### Ti4CN3 (P4/mmm): finding the strain along [001] under uniaxial stress that gives a target volume per atom

This study searches for the strain along [001] under uniaxial stress that brings the volume per atom of Ti4CN3 (P4/mmm) to 9.359 Å³, to within 0.010 Å³, using PET-OMAD-S calculations in UPET 0.3.1. Only the settings -2, -1, 0, +1 and +2 % were available for the runs.

We start at 0 %, where the calculation yields 9.416 Å³. At this point the result is too high. It is known that stretching a crystal usually gives it more volume. This points the search toward -2 %, where the value is 9.295 Å³. A linear estimate from the last two results places the target near -0.9 %, so the next run is at -1 %, the closest available setting. It yields 9.356 Å³. The result lies within the tolerance, and the search is complete after three runs.